**Dependence of the work function of PdTe (NiAs type) on thickness of a film with (10-10) faces**

The question is at which thickness of a film with (10-10) faces the work function of PdTe (NiAs type) reaches 4.93 eV, within 0.01 eV. Calculations with r2SCAN in VASP 6.6.1 answer it. Calculations are available only at 3.6, 7.2, 10.8 and 14.4 Å, so the answer must be chosen from these settings.

A first calculation at 7.2 Å yields 4.87 eV.

With the value below the target and no slope available from one run, a second run is made at 14.4 Å, giving 4.93 eV.

The result is within the tolerance, which ends the search after two runs.